What biaxial strain in the (001) plane gives TaV2 (cubic Laves) the density we are after

To find the biaxial strain in the (001) plane at which TaV2 (cubic Laves) has a density of 10.860 g/cm³ (within 0.020 g/cm³), I did a series of PBEsol runs with Quantum ESPRESSO. I should mention that I'm limited to -4.5, -3, -1.5 and 0 %, and runs at any other setting aren't possible.

I started at −3 %, which gave 11.011 g/cm³. Because stretching a crystal usually lowers its density, a value that is too high tells you which side of the range to search. I therefore went to 0 % and got 10.736 g/cm³.

A linear estimate from the last two points puts the target at roughly −1.4 %, so the next run was at −1.5 %, the closest available setting, giving 10.858 g/cm³. That falls within the tolerance, so no further runs were needed.